### Finding a crystal with a wanted substitution energy among point defects in crystals that contain cadmium

Which of 12 point defects in crystals that contain cadmium has a substitution energy of 5.066 eV, within 0.300 eV? We calculate the substitution energy for one candidate at a time with SevenNet-0 in SevenNet 0.13.0.

From earlier calculations, the candidates have these distances to the site's neighbours:

```
candidate  crystal structure                                                              defect  mean distance to neighbours (Å)
MgCd4O5                 C2/m                                          Au-doped, cell of 30 atoms                             2.37
CsCdF3      cubic perovskite                                          Ba-doped, cell of 40 atoms                             3.00
ZnCdO2                  P3m1                                          La-doped, cell of 36 atoms                             2.28
MgCdC2O6                 R-3                                          Li-doped, cell of 40 atoms                             2.19
Cd2HgTe3                  Pm                                          In-doped, cell of 24 atoms                             2.90
Cd2SnO4                 Pbam                                          Bi-doped, cell of 28 atoms                             2.23
Zn3CdSeS3               P3m1  Mg-doped, +3% biaxial strain in the (0001) plane, cell of 32 atoms                             2.47
MgZnCdO3                P3m1                                           N-doped, cell of 24 atoms                             2.24
Sc6InCd                P-6m2                                          Al-doped, cell of 48 atoms                             3.18
MgCd2Se3              Cmc2_1                                          In-doped, cell of 24 atoms                             2.68
Na2CdSiO4             C222_1                                          Ga-doped, cell of 32 atoms                             1.87
SrCdPI                  Pmm2                                          In-doped, cell of 32 atoms                             2.49
```

Among point defects in crystals that contain cadmium, those with a larger distance to the site's neighbours mostly have a lower substitution energy, according to earlier results. The search follows this.

Al-doped Sc6InCd is tried first. Its substitution energy is 0.206 eV.

The result falls short of the target, so a smaller distance to the site's neighbours is needed. Mg-doped Zn3CdSeS3 has 2.47 Å and gives −1.269 eV.

The rule of thumb failed for Mg-doped Zn3CdSeS3. Its result is further from the target, so distance to the site's neighbours is not the whole story. The search continues. Since the value is too low, the next candidate has a smaller distance to the site's neighbours. That is Ga-doped Na2CdSiO4, with 1.87 Å. Its result is 5.119 eV.

Ga-doped Na2CdSiO4 meets the target with 5.119 eV, after three runs.